## Zn3HgS4 (P3m1): adjusting biaxial strain in the (0001) plane to reach a set band gap

At what biaxial strain in the (0001) plane does Zn3HgS4 (P3m1) have a band gap of 2.012 eV, within 0.004 eV? mBJ runs in VASP are used to find out. The crystal structures were relaxed beforehand with PBE. At -1.5, -0.75, 0, +0.75 and +1.5 % a run is possible, and at no other setting.

Starting at 0 % yields 1.991 eV.
Below target. A second run at −1.5 % is needed to see the direction, and it gives 1.926 eV.
Drawing a straight line through the last two results puts the target at about +0.48 %. The run at +0.75 %, the nearest setting, gives 2.012 eV.
Here the search ends, since the result is within the tolerance.